# Finding a crystal with a chosen minimum direct gap among crystals that contain zinc

The goal is a minimum direct gap of 2.80 eV, within 0.04 eV, found among 11 crystals that contain zinc. The minimum direct gap of each candidate is calculated in turn with r2SCAN in GPAW. The geometries used here had been relaxed with PBE first.

Already known for all candidates is the mean atomic mass, listed below.

```
candidate,structure,mean atomic mass (u)
MgZnTe2,P3m1,86
MgZnIn4O8,F-43m,48
ZnPb2Te2S,P3m1,128
ZnCd2SeS2,P3m1,72
MgZn3O4,Amm2,36
Zn3CdTe4,P3m1,102
Mg4ZnSe5,I4/m,56
Zn2SiO4,I4/mmm,32
ZnCdSe2,R3m,84
ZnGeN2,P2_1/c,42
ZnCdO2,P3m1,52
```

Among crystals that contain zinc, a higher mean atomic mass has mostly gone with a smaller minimum direct gap in earlier results. That guides the choice here. The first candidate is ZnCdSe2. Its minimum direct gap comes out at 1.09 eV. The last result sits below the target. Next comes MgZn3O4, with its lower mean atomic mass of 36 u, and it gives 1.70 eV. Since the result is too low, we turn to Zn2SiO4, which has a lower mean atomic mass (32 u). It gives 2.82 eV. Found it after three runs. The search ends.